**Adjustment of biaxial strain in the (110) plane to reach a target maximum zone-centre phonon frequency without LO shift in BaZrO3 (cubic perovskite)**

The aim is to determine at which biaxial strain in the (110) plane the maximum zone-centre phonon frequency without LO shift of BaZrO3 (cubic perovskite) reaches 428.8 cm⁻¹, within 2.0 cm⁻¹. This is addressed with calculations at the PBE level in CP2K 2026.2. Calculations are available only at -1.2, 0, +1.2 and +2.4 %.

At 0 %, the starting point, the calculation gives 448.6 cm⁻¹. This is above the target. As a single run does not show which direction to take, a second run is made at +2.4 %. It gives 429.3 cm⁻¹. The result meets the target of 428.8 cm⁻¹ within the tolerance, so the search stops after two runs.